### Matching a target longitudinal speed of sound within a set of crystals that contain scandium

Among 13 crystals that contain scandium, we look for one with a longitudinal speed of sound of 5.128 km/s, within 0.200 km/s, calculating the longitudinal speed of sound with PBEsol in VASP 6.6.1 for one candidate at a time.

We start from the mean nearest-neighbour distance values of the candidates, which earlier calculations have already provided.

| candidate | structure | mean nearest-neighbour distance (Å) |
|---|---|---|
| YScC3N6 | Cm | 1.413 |
| YScIn2N4 | R3m | 2.310 |
| YScAlN3 | P3m1 | 2.210 |
| ScAlIn2N4 | Cmmm | 2.184 |
| ScCd | CsCl type | 3.021 |
| Sc4Cu3Ag | Im-3m | 2.825 |
| ScZr2B6 | R-3m | 2.046 |
| Sc2Ni3S2 | R-3m | 2.297 |
| ScInBi2O6 | R-3 | 2.171 |
| ScAlN2 | P4/mmm | 2.147 |
| YSc2AlN4 | Cmmm | 2.196 |
| Sc3Au2Pt | P-3m1 | 2.863 |
| ScSe | NiAs type | 2.716 |

For crystals that contain scandium, earlier results indicate that the longitudinal speed of sound is mostly lower where the mean nearest-neighbour distance is larger. We rely on this when choosing candidates.

1. For YScAlN3, the first candidate, we obtain 8.569 km/s.
2. Since the value is too high, the next candidate should have a larger mean nearest-neighbour distance. We chose Sc3Au2Pt, with 2.863 Å, and found 4.105 km/s.
3. Drawing a straight line through the last two points, we expect the target at a mean nearest-neighbour distance of roughly 2.713 Å. ScSe, at 2.716 Å, is the nearest of those remaining and gives 5.618 km/s.
4. The last two results, joined by a straight line, suggest a mean nearest-neighbour distance of about 2.764 Å. Among the remaining crystals, Sc4Cu3Ag with 2.825 Å is closest. Its result is 5.103 km/s.

This is within the tolerance of the target value, so this crystal is the one we were looking for, found after four runs.